Task: find the share of Nb replaced by V at which the density of Nb3Pt (Pm-3n) reaches 10.79 g/cm³, within 0.05 g/cm³. Calculations use PBEsol in Quantum ESPRESSO. Runs can only be made at the following settings: 0, 16.7, 66.7, 83.3 and 100 %.

At 16.7 %, the first calculation yields 11.52 g/cm³. This is too high, and the direction is not yet known. A second run at 0 % gives 11.69 g/cm³.

Fitting a straight line to the last two results puts the target near 88 %. A run at 83.3 %, the nearest available setting, yields 10.92 g/cm³. A straight line through the two latest points meets the target near 97 %, so 100 % is chosen. Result: 10.77 g/cm³. This is within tolerance of the target, and the search ends.